Here 10 crystals that contain tin are screened for a density of 6.932 g/cm³, with a tolerance of 0.200 g/cm³, by calculating one candidate after the other with r2SCAN in VASP.

Below are the candidates together with their mean atomic mass, which is known already.

| candidate | structure | mean atomic mass (u) |
|---|---|---|
| CoNiAu2Sn4 | C2/m | 123 |
| Ge3Sn2Pb7 | P3m1 | 159 |
| YPtSn | half-Heusler | 134 |
| Ni2Cu3Pd4Sn3 | P3m1 | 91 |
| Si3GeSn6 | Cm | 87 |
| Ge2SnTe3 | Cm | 108 |
| Si2GeSnO8 | Immm | 31 |
| ZrNiSn | P-62m | 90 |
| SnPbTeS | Pmmn | 121 |
| IrSn | NiAs type | 155 |

For crystals that contain tin, earlier results show that the density is mostly higher where the mean atomic mass is higher, so the search follows that trend.

Starting with Si3GeSn6, the calculation gives 5.006 g/cm³. That is too low, so the next candidate should have a mean atomic mass that is higher: SnPbTeS, with 121 u. It gives 6.834 g/cm³. That matches the target of 6.932 g/cm³, and the search ends after two runs.